Tuning the mean nearest-neighbour distance of Hf (hcp) by shear strain between [1-100] and [11-20]

We want the shear strain between [1-100] and [11-20] at which Hf (hcp) has a mean nearest-neighbour distance of 3.0881 Å, to within 0.0010 Å. To find it we run PBEsol in GPAW at several settings. Runs are possible only at 0, +2.25, +4.5 and +6.75 %.

A first calculation at 0 % yields 3.0976 Å. With the first run at an end of the range and its value too high, there is just one side left to search. Next in line is +4.5 %, giving 3.0888 Å. This is within the tolerance, and the search is complete after two runs.